### Crystals that contain lead screened by elastic constant C44

The task: among 11 crystals that contain lead, find one whose elastic constant C44 is 23 GPa, within 4 GPa. We run PBEsol in the unnamed code for one crystal at a time.

We already know the mean nearest-neighbour distance of each candidate from earlier calculations:

| candidate | structure | mean nearest-neighbour distance (Å) |
|---|---|---|
| HfTiPb2O6 | Fm-3m | 2.14 |
| Sn3PbSe4 | Pm-3m | 3.00 |
| CdPbO3 | R-3 | 2.17 |
| Pb3Te2S | I4/mmm | 3.03 |
| Pb3SeS2 | P-3m1 | 2.97 |
| ZrTiPb2O6 | P4/mmm | 2.15 |
| SiPb | NiAs type | 2.91 |
| SrTi2PbO6 | P4/mmm | 2.11 |
| Si5PbC6 | P3m1 | 1.90 |
| NaLaPb2O6 | P4/mmm | 2.27 |
| HgSnPb2Te4 | P4/mmm | 3.14 |

Earlier results give us a rule of thumb for crystals that contain lead. When the mean nearest-neighbour distance is larger, the elastic constant C44 is mostly lower. This guides which candidate we try.

Our first calculation is for Pb3SeS2. It gives 50 GPa.

That is too high. So next we pick a crystal with a larger mean nearest-neighbour distance: HgSnPb2Te4, at 3.14 Å. It gives 9 GPa.

Draw a straight line through the last two results. It reaches the target near a mean nearest-neighbour distance of 3.08 Å. The closest remaining candidate is Pb3Te2S (3.03 Å), and it gives 15 GPa.

The result is too low. We move to a smaller mean nearest-neighbour distance and take Sn3PbSe4 (3.00 Å). It gives 17 GPa.

After four runs, the search stops here without a match. The results so far, read together with the rule that guided the search, put the wanted mean nearest-neighbour distance between 2.97 Å and 3.00 Å. None of the untried candidates falls in that range. The closest result was for Sn3PbSe4, at 17 GPa.